### Which of the crystals that contain silicon has the wanted volume per atom

I am looking for a crystal among 11 crystals that contain silicon whose volume per atom is 13.6 Å³, within 0.2 Å³. Each candidate is calculated in turn with LDA in Quantum ESPRESSO.

The following table gives the known mean atomic mass for every candidate.

<table>
<tr><th>candidate</th><th>structure</th><th>mean atomic mass (u)</th></tr>
<tr><td>TiSi3C4</td><td>P3m1</td><td>22.5</td></tr>
<tr><td>In2Si2O7</td><td>C2/m</td><td>36.2</td></tr>
<tr><td>TiSi4C5</td><td>R3m</td><td>22.0</td></tr>
<tr><td>SiSnC2</td><td>P-4m2</td><td>42.7</td></tr>
<tr><td>CoWSi</td><td>P3_112</td><td>90.3</td></tr>
<tr><td>CoPtRuMoSi8</td><td>P2/m</td><td>56.3</td></tr>
<tr><td>ZrSiO4</td><td>P-4m2</td><td>30.6</td></tr>
<tr><td>W2MoSi6</td><td>C222</td><td>70.2</td></tr>
<tr><td>MgSiO3</td><td>Pnma</td><td>20.1</td></tr>
<tr><td>TiSi2</td><td>Fddd</td><td>34.7</td></tr>
<tr><td>NiPtSiGe</td><td>Pm</td><td>88.6</td></tr>
</table>

Among crystals that contain silicon, the mean atomic mass and the volume per atom have mostly risen together in earlier results: where the mean atomic mass is higher, the volume per atom is usually larger. The search uses this as a guide.

The first candidate is W2MoSi6, and its volume per atom comes out as 13.1 Å³.

The result is below the target. I turn to a crystal with a higher mean atomic mass, NiPtSiGe (88.6 u), which gives 13.7 Å³.

This is the crystal that was looked for, so the search ends here.